The effective hole mass of 12 crystals that contain lanthanum is calculated one candidate after another with r2SCAN in VASP, until one is within 0.040 mₑ of 1.012 mₑ.

The table below lists the minimum direct gap of each candidate, taken from earlier calculations.

```
candidate           minimum direct gap (eV)
LaCuTeS (P2_1/c)                       0.69
LaSc4InN6 (C2/m)                       1.79
La2LuAlO6 (P-6m2)                      4.02
La2MgTiO6 (P4/mmm)                     2.27
KLaZr2O6 (I-42m)                       4.22
LaYCu2Te2O2 (P4mm)                     1.68
LaTaO4 (Cmmm)                          3.24
KLaHf2O6 (I-42m)                       4.62
La2Sn2O7 (Fd-3m)                       3.52
La2ScAlSe6 (Fm-3m)                     1.12
La2Sc2N3F3 (Pm)                        2.38
LaLuYScO6 (R3)                         4.42
```

The choice was guided by earlier results for crystals that contain lanthanum, in which a larger minimum direct gap mostly comes with a larger effective hole mass.

Starting with LaTaO4, the calculated effective hole mass is 1.308 mₑ. Since the value is too high, the next candidate should have a smaller minimum direct gap. La2Sc2N3F3 (2.38 eV) is chosen and gives 1.389 mₑ. The result for La2Sc2N3F3 moved away from the target, against the rule of thumb. The minimum direct gap therefore does not determine the result alone. Because the result is too high, LaYCu2Te2O2 is calculated next, as its minimum direct gap of 1.68 eV is smaller. It gives 0.464 mₑ. A straight line through the last two results puts the target at a minimum direct gap of about 2.09 eV. Of the candidates left, La2MgTiO6 comes nearest, with 2.27 eV, and it gives 1.004 mₑ. The search ends here, as this crystal fits the target. In total, four runs were made.